## Search over biaxial strain in the (001) plane for a target strain normal to the plane in NbAs (I4_1md)

At which biaxial strain in the (001) plane does the strain normal to the plane of NbAs (I4_1md) come to 1.9 %, within 0.2 %? This is determined by calculations with PBEsol in VASP. Only -2, -1, +1 and +2 % are available as settings for the runs.

A first run at -1 % gives a value of 1.1 %.

Status: the value is too low. It is known that a crystal that is stretched in a plane usually gets thinner across it. Setting -2 % lies on the side this indicates, and its result is 2.3 %. The target of 1.9 % lies between the results for -2 % and -1 %, which are neighbouring settings, but neither result falls within tolerance. The closest is -2 %, at 2.3 %. Linear interpolation between the two reaches the target at about -1.7 %. The search ends without a matching setting.